# Finding the share of In replaced by Ga that gives InSb (zinc blende) a chosen volume per atom

Sought: the share of In replaced by Ga at which InSb (zinc blende) has a volume per atom of 32.98 Å³, within 0.30 Å³. Calculations with PBEsol in GPAW. Runs are possible only at 0, 25, 50, 75 and 100 %.

First run at 0 % gives 34.30 Å³. 25 % is tried next, as the first run, made at the outermost setting, came out too high and left settings on one side only. Result: 32.80 Å³. That matches 32.98 Å³ within tolerance, and the search stops here, after two runs.